**A target shear modulus among crystals that contain indium**

The search covers 12 crystals that contain indium for a shear modulus of 42 GPa, within 3 GPa. Each candidate is run separately with MACE-MPA-0+D3(BJ) in MACE.

From earlier calculations, the candidates have the following formation energies:

\begin{tabular}{lr}
\hline
candidate & formation energy (eV/atom) \\
\hline
AlInO3 (R-3) & -2.48 \\
GaIn4Sb2As3 (Cm) & -0.13 \\
In2SeS (P3m1) & -0.55 \\
Y2InN3 (C2/m) & -1.22 \\
In4Se3S (C2/m) & -0.53 \\
Ga3InTe2SeS (Cm) & -0.42 \\
LiInS2 (R-3m) & -1.04 \\
Al4GaInN6 (P3m1) & -1.10 \\
Zn3In3AsP2Te3 (Cm) & -0.28 \\
Ga2In2Sb3As (R3m) & -0.10 \\
In4Se3S (R3m) & -0.52 \\
AlGaIn8Sb10 (Cm) & -0.05 \\
\hline
\end{tabular}

Since a higher formation energy has mostly meant a lower shear modulus for crystals that contain indium in earlier results, the next candidate is picked by its formation energy.

First up is Y2InN3, at 98 GPa.

This is too high. The next candidate should have a higher formation energy. AlGaIn8Sb10, at -0.05 eV/atom, gives 19 GPa.

The linear estimate from the last two results is a formation energy of about -0.39 eV/atom. The closest remaining candidate is Ga3InTe2SeS, at -0.42 eV/atom: 14 GPa.

Against the rule of thumb, Ga3InTe2SeS lands further from the target. The formation energy alone does not decide the result, and the search continues. To go up, the next choice is LiInS2, whose formation energy of -1.04 eV/atom is lower. It gives 42 GPa.

With this result the search has found its crystal, after four runs.